One of 15 crystals that contain zinc is to be identified whose effective electron mass comes to 0.150 mₑ, within 0.020 mₑ. The candidates are calculated in turn with PBE+D3(BJ) in SIESTA.

Values of the minimum direct gap are available for every candidate from prior calculations. They are given in the table.

| candidate | minimum direct gap (eV) |
|---|---|
| MgZn6CdS8 (P-42m) | 2.233 |
| MgZn3O4 (Amm2) | 1.475 |
| CaZn3O4 (P-43m) | 1.636 |
| MgZn2SnO4 (C2/m) | 1.617 |
| Ca2ZnF6 (Immm) | 5.424 |
| MgZnO2 (P4/mmm) | 2.821 |
| ZnHgS2 (P6_3mc) | 0.643 |
| MgZn3Te2S2 (P3m1) | 0.620 |
| MgZn3Se4 (Pmm2) | 1.663 |
| Mg2ZnO3 (P-3m1) | 3.233 |
| Zn3CdO4 (Cm) | 0.468 |
| ZnCl2 (R-3m) | 4.619 |
| ZnF2 (Pbcn) | 4.008 |
| ZnCd3Cl8 (C2/m) | 3.799 |
| Zn2SeS (P3m1) | 1.675 |

In earlier results for crystals that contain zinc, the minimum direct gap and the effective electron mass mostly rise together, a larger minimum direct gap corresponding to a larger effective electron mass. This trend directs the search. The search begins with MgZn2SnO4. Its effective electron mass is 0.682 mₑ. The result exceeds the target. The next candidate is therefore Zn3CdO4, whose minimum direct gap is smaller at 0.468 eV. Its result is 0.102 mₑ. Joining the two most recent results by a straight line indicates a minimum direct gap of about 0.563 eV. Among those left, MgZn3Te2S2 (0.620 eV) lies nearest and gives 0.137 mₑ. With this result the search among the crystals is complete, after three runs.